We determine, with PBE calculations in the unnamed code, the biaxial strain in the plane normal to [111] that brings the minimum direct gap of Li2Se (antifluorite) to 3.28 eV within 0.02 eV. Calculations are available only at -2.5, -1.25, -0.83, -0.42, 0, +0.42, +0.83, +1.25 and +2.5 %.

The search begins at 0 %, with a result of 3.38 eV.

The value is above the target. Since a single run gives no direction, a second run follows at +1.25 %, with 3.25 eV.

A linear estimate from the last two runs places the target near +0.96 %. The closest setting that can be run is +0.83 %, and it gives 3.29 eV.

This meets the target of 3.28 eV within the tolerance, and no further runs are needed.